**Finding the pressure at which InSbTe3 (Immm) reaches a chosen mean nearest-neighbour distance**

Here the aim is to adjust the pressure until the mean nearest-neighbour distance of InSbTe3 (Immm) comes within 0.0070 Å of 3.0669 Å. Each run is a calculation with PBE in VASP. Only the settings 0, 2, 4 and 6 GPa are available for the calculations.

We begin at 0 GPa and obtain 3.0850 Å.

The current value is too high. From physics we expect the following: pressure usually brings the atoms closer together. Following this, we continue with 2 GPa and obtain 3.0506 Å. The search ends without a setting that meets the tolerance. The target of 3.0669 Å lies between the results for 0 GPa and 2 GPa, which are neighbouring settings, but neither result is close enough. The closer of the two is 2 GPa, with 3.0506 Å. A straight line between the two results reaches the target at about 1.1 GPa.